At which pressure does the density of NiCu (R-3m) reach 9.50 g/cm³, within 0.01 g/cm³? Calculations with PBEsol in the unnamed plane-wave code answer this question. At present, runs can be set up at 0, 1.5, 3 and 4.5 GPa only.

With the first setting, 0 GPa, the value is 9.44 g/cm³. Because pressure raises the density, a value that is too low calls for a move toward 1.5 GPa. The run there gives 9.51 g/cm³. That is close enough to 9.50 g/cm³, so the search stops after two runs.